Reaching a set density in NbN (NiAs type) by changing the biaxial strain in the (11-20) plane

Target: a density of 8.81 g/cm³ for NbN (NiAs type), with a tolerance of 0.01 g/cm³. We vary the biaxial strain in the (11-20) plane and calculate each case with LDA in GPAW. Any run has to use one of -0.5, 0, +0.5 and +1 %. Settings in between are not available.

Starting from 0 %, we obtain 8.75 g/cm³.

The value so far is too low. Since stretching a crystal usually lowers its density, the next setting to try is −0.5 %, and it gives 8.80 g/cm³. This is close enough to 8.81 g/cm³, within the tolerance. The search ends after two runs.